We want the biaxial strain in the (001) plane that brings the band gap of Si5SnC6 (Cm) to 1.627 eV, allowing 0.010 eV either way. Calculations with PBEsol in GPAW settle this. The settings we can compute are limited to -3.6, -2.4, -1.2 and 0 %.

We start at 0 %, which gives 1.911 eV. A first run at the outermost setting gave a value that was too high. The only way to go from there is toward the other end, so we tried −2.4 % next and got 1.725 eV. Following a straight line through the last two runs, the target falls at about −3.7 %. So the next run is at −3.6 %, the nearest available setting, giving 1.622 eV. This is close enough to the target of 1.627 eV, and the search ends after three runs.